# A search over films that contain tantalum for a chosen value of density of states near the Fermi level

Our task is to find, among 11 films that contain tantalum, a crystal whose density of states near the Fermi level is 0.539 states/eV per atom, within 0.020 states/eV per atom. Each candidate is calculated in turn with PBEsol, using GPAW. For each candidate, the table lists the mean nearest-neighbour distance from earlier calculations.

```json
[
  {"candidate": "TaNbAsP(010)", "crystal structure": "Imm2", "film": "8.5 Å", "mean nearest-neighbour distance (Å)": 2.510},
  {"candidate": "TaAlGa2(100)", "crystal structure": "I-4m2", "film": "5.7 Å", "mean nearest-neighbour distance (Å)": 2.690},
  {"candidate": "TaW2Si2Ge(001)", "crystal structure": "–", "film": "12 Å, Ta at the surface", "mean nearest-neighbour distance (Å)": 2.622},
  {"candidate": "TaReW(001)", "crystal structure": "–", "film": "14 Å, Re at the surface", "mean nearest-neighbour distance (Å)": 2.661},
  {"candidate": "TaNbCS(010)", "crystal structure": "Imm2", "film": "9.5 Å", "mean nearest-neighbour distance (Å)": 2.262},
  {"candidate": "TiTaAl2C4(010)", "crystal structure": "C2/m", "film": "6.2 Å", "mean nearest-neighbour distance (Å)": 2.071},
  {"candidate": "HfTa2C3(10-10)", "crystal structure": "P-3m1", "film": "5.5 Å", "mean nearest-neighbour distance (Å)": 2.038},
  {"candidate": "TaNb(100)", "crystal structure": "Cmmm", "film": "9.8 Å", "mean nearest-neighbour distance (Å)": 2.757},
  {"candidate": "HfTaSi2(11-20)", "crystal structure": "R-3m", "film": "5.5 Å", "mean nearest-neighbour distance (Å)": 2.516},
  {"candidate": "TaB(001)", "crystal structure": "–", "film": "8 Å, Ta at the surface", "mean nearest-neighbour distance (Å)": 2.069},
  {"candidate": "Ta2NbSi2Ge4(001)", "crystal structure": "C222", "film": "20.0 Å", "mean nearest-neighbour distance (Å)": 2.611}
]
```

Earlier results for films that contain tantalum show that those with a larger mean nearest-neighbour distance mostly have a higher density of states near the Fermi level. We use this to guide the choice.

We begin with TaReW(001), for which the calculation gives 0.632 states/eV per atom. Since we are above the target, we choose a crystal with a smaller mean nearest-neighbour distance. HfTaSi2(11-20), at 2.516 Å, gives 0.686 states/eV per atom. Contrary to the rule of thumb, HfTaSi2(11-20) took us further from the target. The mean nearest-neighbour distance is evidently not the only factor, so we carry on. Since we are above the target, we choose a crystal with a smaller mean nearest-neighbour distance. TaNbCS(010), at 2.262 Å, gives 0.531 states/eV per atom. We have found it: TaNbCS(010), with 0.531 states/eV per atom, after three runs.